Matching a wanted band gap within crystals that contain aluminium

Among 8 crystals that contain aluminium, we look for a band gap of 1.31 eV within 0.08 eV, calculating one candidate after another with LDA in the unnamed code.

For each candidate, the mean nearest-neighbour distance is known from earlier calculations and is shown below.

```
candidate    structure  mean nearest-neighbour distance (Å)
AlGaIn2O6        P-6m2                               1.9436
AlAgS2            P3m1                               2.3771
AlSb       zinc blende                               2.6445
AlAs       zinc blende                               2.4375
GaAl3N4           Amm2                               1.8643
MgAl14Ga          R-3m                               2.7620
Al3Ru2          I4/mmm                               2.5179
AlP        zinc blende                               2.3529
```

The choice is guided by earlier results for crystals that contain aluminium: where the mean nearest-neighbour distance is larger, the band gap is mostly smaller.

The first result, for GaAl3N4, is 3.36 eV.

To bring the value down, the next candidate has a larger mean nearest-neighbour distance. This is AlAs at 2.4375 Å, giving 1.32 eV.

The result is close enough to 1.31 eV, and this crystal completes the search.